Finding the biaxial strain in the (010) plane at which W3MoSe8 (Pmm2) reaches a set in-plane stress

This search concerns W3MoSe8 (Pmm2): which biaxial strain in the (010) plane gives an in-plane stress of 2.2 GPa, within 0.5 GPa? Each run is a PBE+D3(BJ) calculation in GPAW. Only the settings -2, -1, +1 and +2 % are available, so the search is limited to these values.

At +2 %, the first result is 4.3 GPa.

Because more stretching needs more tensile stress and the current value is too high, the next setting to try is +1 %. This yields 2.2 GPa.

This meets the target of 2.2 GPa within the tolerance. The search is complete.